Here the search runs over 15 crystals of space group P-42_1m that contain oxygen, seeking a formation energy of −3.4667 eV/atom within 0.0800 eV/atom. We compute one candidate at a time, with r2SCAN in the unnamed plane-wave code. From earlier calculations, the candidates have these values of volume per atom:

```
candidate   volume per atom (Å³)
IrRuO4                    10.497
La2Si3N4O3                12.964
Lu2Si3N4O3                11.425
RuWO4                     10.825
ZrHfO4                    12.712
SrCaZrTiO6                12.509
NbWO4                     11.490
HfGeO4                    10.905
WMoO4                     11.099
HfTiO4                    11.467
TiWO4                     10.889
IrWO4                     11.072
GeSnO4                    10.655
MgTaNbO6                  11.400
Ti2Sn3O10                 11.422
```

The choice is guided by what earlier results show for crystals of space group P-42_1m that contain oxygen, namely that a larger volume per atom mostly comes with a lower formation energy.

The first candidate is IrWO4, with a formation energy of −1.4944 eV/atom.

That is too high, so next we take a crystal with a larger volume per atom: ZrHfO4, whose volume per atom is 12.712 Å³. It gives −3.7228 eV/atom.

The linear estimate from the last two results places the target near a volume per atom of 12.524 Å³. The closest remaining candidate is SrCaZrTiO6, at 12.509 Å³, which yields −3.4851 eV/atom.

Since the result lies within the tolerance, this is the crystal sought and no further candidates need checking.